For BiSb3Te4Se2 (Pm), the aim is to find the share of Sb replaced by Sc at which the lattice parameter b comes to 4.2187 Å, within 0.0070 Å, using PBE calculations in CP2K 2026.2. Only the settings 0, 33.3, 66.7 and 100 % were available for the runs.

At 66.7 %, the first run yields 4.1791 Å. The value is too low. Which way to move is not yet known from one run, so 33.3 % is tried next and gives 4.2193 Å.

The tolerance is satisfied at this point, which concludes the search. By interpolation between the runs, the exact value of 4.2187 Å corresponds to about 33.8 %.